**Shear modulus of Li (fcc) against share of Li replaced by Cu, aiming for a target value**

Runs with PBEsol in VASP are used to pin down the share of Li replaced by Cu at which the shear modulus of Li (fcc) equals 42 GPa, to within 3 GPa. For reference, the available settings are 0, 25, 75 and 100 %, and no others.

A first calculation at 0 % comes out at 5 GPa.

As the opening run used the end-most setting and the result was too low, the search can only go one way from here. 75 % gave 44 GPa.

That is near enough to 42 GPa. Search finished after two runs.

For the record, interpolation gives about 71.2 % as the setting for exactly 42 GPa.